The question was which of 9 crystals of space group P3m1 had a minimum direct gap of 0.344 eV, within 0.080 eV. We calculated the minimum direct gap one candidate at a time, with rev-vdW-DF2 in Quantum ESPRESSO 7.5.

The table below gave the formation energy for every candidate, taken from earlier calculations.

| candidate | formation energy (eV/atom) |
|---|---|
| Ca3SnBr8 | -1.993 |
| YAlB2N4 | -0.440 |
| TiSn3Se5S3 | -0.586 |
| Al3B3PN5 | -0.391 |
| Ca3SnCl8 | -2.233 |
| Ca3SnI8 | -1.695 |
| TiAsI | -0.750 |
| Ga2TeSe | -0.416 |
| MgGe2SnS5 | -0.574 |

Earlier work on crystals of space group P3m1 had shown that a higher formation energy mostly meant a smaller minimum direct gap, so we chose accordingly. The first candidate was Ca3SnI8, and its minimum direct gap came out as 2.200 eV. With the result above the target, we chose Al3B3PN5, which had a higher formation energy at -0.391 eV/atom, and got 0.342 eV. That result met the target, and we were done after two runs.